At what biaxial strain in the (100) plane does the band gap of Si3Ge (P2/m) reach 0.661 eV, within 0.020 eV? Calculations with r2SCAN in the unnamed plane-wave code answer this. Only -2.4, -1.6, -0.8 and 0 % are open to calculation.

We start at -2.4 % and get 0.321 eV. The value from the first run is too low. That run used an extreme setting, so every remaining setting lies on one side. We try -0.8 % next and get 0.568 eV. A straight line through the last two runs reaches the target near -0.20 %. The nearest available setting is 0 %, which gives 0.673 eV. Close enough to the target of 0.661 eV. The search ends after three runs.

The runs, in the order they were carried out, are collected here.

```
strain (%)  band gap (eV)
-2.4                0.321
-0.8                0.568
0                   0.673
```